## The maximum zone-centre phonon frequency without LO shift of crystals of space group P3m1 and the choice of a candidate

Which of 11 crystals of space group P3m1 has a maximum zone-centre phonon frequency without LO shift of 982.1 cm⁻¹, within 20.0 cm⁻¹? The maximum zone-centre phonon frequency without LO shift is calculated with PBE in CP2K for one candidate at a time. From earlier calculations, the volumes per atom of the candidates are as follows.

| candidate | volume per atom (Å³) |
|---|---|
| HfSiC2 | 13.094 |
| LuAlP2 | 25.046 |
| B3AsPN | 10.572 |
| BSbP2 | 20.057 |
| LaLuO3 | 14.991 |
| GaIn2Sb2N | 27.290 |
| ZrCdSbN | 25.567 |
| MnZnSO | 16.784 |
| AlGaInSb3 | 32.477 |
| Sc2InBN4 | 13.141 |
| ZnSiN2 | 10.796 |

Since earlier results for crystals of space group P3m1 mostly pair a larger volume per atom with a lower maximum zone-centre phonon frequency without LO shift, the candidates are chosen accordingly.

AlGaInSb3 is taken first, with a result of 302.4 cm⁻¹. This is too low, so a crystal with a smaller volume per atom comes next: LaLuO3, with a volume per atom of 14.991 Å³. It gives 512.7 cm⁻¹. Too low a result calls for a smaller volume per atom. The choice falls on B3AsPN, whose volume per atom is 10.572 Å³, and it gives 967.5 cm⁻¹. The result agrees with 982.1 cm⁻¹ within the tolerance, which identifies this crystal as the one sought.